Here the question was which of 15 crystals of space group R3 that contain oxygen reaches a minimum optical phonon frequency of 104.84 cm⁻¹, to within 3.00 cm⁻¹. The candidates were done one after another with MACE-MPA-0 in MACE 0.3.16. Previous calculations provide the bulk modulus of all candidates, as follows:

```
candidate   bulk modulus (GPa)
CoNi2TeO6                170.0
SrCdSn2O6                115.2
La2MgHfO6                104.0
Sc3InO6                  163.8
KNaTaNbO6                 64.8
LaY2ScO6                 128.6
BaCdSn2O6                 96.1
LiHgAs3O6                 23.2
Sc3BiO6                  145.5
ZnCdGePbO6               133.8
Sc2TiSbO6                142.0
Ti3VO6                   206.3
NiSbO3                   149.8
LuAl3O6                  192.3
GdAlGa2O6                162.7
```

The choice is guided by earlier results for crystals of space group R3 that contain oxygen: in those, a higher bulk modulus mostly came with a higher minimum optical phonon frequency.

The first candidate is CoNi2TeO6, and its minimum optical phonon frequency comes out at 119.94 cm⁻¹. The value is too high. Going to a lower bulk modulus leads to Sc3BiO6 at 145.5 GPa, which gives 119.82 cm⁻¹. The result is above the target. I therefore moved to a crystal with a lower bulk modulus, namely SrCdSn2O6 (115.2 GPa), which gives 105.95 cm⁻¹. This is close enough to the target of 104.84 cm⁻¹, so the search ends here, after three runs.